Here it is shown how the share of O replaced by S can be found at which the gap between filled and empty levels of BaSnO3 (cubic perovskite) equals 2.095 eV to within 0.080 eV. Each run is a calculation with DD-r2SCANH in VASP 6.6.1. A different method, HSE06, had been used to relax the crystal structures before these calculations were made. Runs are restricted to a fixed set of settings, namely 0, 4.17, 8.33 and 16.67 %.

The search is started at 4.17 %, where 2.837 eV is obtained. This value is too high. From a single run it cannot be told in which direction to go, so a second run is made at 8.33 %. It gives 2.682 eV. The direction of the last step was correct, but a larger change is needed. The calculation is therefore repeated at 16.67 %, and 2.107 eV is found. The required accuracy has been reached, and the search is finished with three runs.